The target is a maximum atomic spin moment of 4.45 μB for MnS (wurtzite), with a tolerance of 0.03 μB. The pressure is varied, and each setting is calculated with WC in SIESTA 5.4.2. Before these calculations, the structures had been relaxed with PBEsol. Only the values 0, 1.5, 3, 4.5 and 6 GPa can be sampled in the calculations.

We start at 4.5 GPa. The result is 4.25 μB. The result is below the target. A single run cannot show the direction, so the next run is at 3 GPa. It gives 4.37 μB. A straight line through the last two runs reaches the target at about 2.0 GPa. The nearest available setting is 1.5 GPa, which gives 4.47 μB. This result lies close enough to the target of 4.45 μB. The search stops after three runs.

The following table gives all runs above, in the sequence in which they were made.

```json
[
  {"pressure (GPa)": 4.5, "max. spin moment of an atom (μB)": 4.25},
  {"pressure (GPa)": 3, "max. spin moment of an atom (μB)": 4.37},
  {"pressure (GPa)": 1.5, "max. spin moment of an atom (μB)": 4.47}
]
```